We want the biaxial strain in the (001) plane that brings the minimum direct gap of SiPb2Se4 (P2_1/c) to 1.69 eV, give or take 0.02 eV. Calculations with r2SCAN, run in VASP, are used to find it. The geometries used here come from an earlier relaxation with PBEsol. We can run at -1.5, -0.75, 0, +0.75 and +1.5 % and at no other settings.

Starting at 0 %, the result is 1.84 eV. Too high so far. A second run at −1.5 % is needed to see which way to move. Result: 1.68 eV.

That is near enough to 1.69 eV. Search finished after two runs. For the record, interpolation gives about −1.406 % as the setting for exactly 1.69 eV.